Aim: find the thickness of a film with (111) faces at which LuMg3 (Cu3Au type) has a work function of 3.88 eV (tolerance 0.01 eV). Method: LDA, run in VASP. Possible settings for the runs: 5.2, 7.8, 10.4 and 13 Å only.

At 7.8 Å the result is 3.78 eV. That is below the target. With only one point the direction is unclear, so a second run at 5.2 Å, giving 3.88 eV. This meets the target. Setting 5.2 Å, result 3.88 eV, after two runs.